At what pressure does ZnSnO2 (Pm) arrive at a lattice parameter c of 10.860 Å, give or take 0.020 Å? The search below answers this with r2SCAN+D3(BJ) calculations in VASP. Runs are available at 0, 4, 8, 12 and 16 GPa and at no other settings.

Starting at 0 GPa, the calculation returns 11.001 Å. So far the result is too high. Physics offers a guide here: pressure usually shortens the lattice parameters. Following that hint, the next run uses 8 GPa and yields 10.806 Å. A linear estimate from the last two runs points to roughly 5.8 GPa, so the next run uses the nearest available setting, 4 GPa, and yields 10.894 Å. Settings 4 GPa and 8 GPa sit next to each other in the available range, and the target of 10.860 Å falls between their results. Neither is close enough to count, however. The best that can be offered is 4 GPa, which gives 10.894 Å, together with a linear estimate of about 5.5 GPa for where the target would be reached.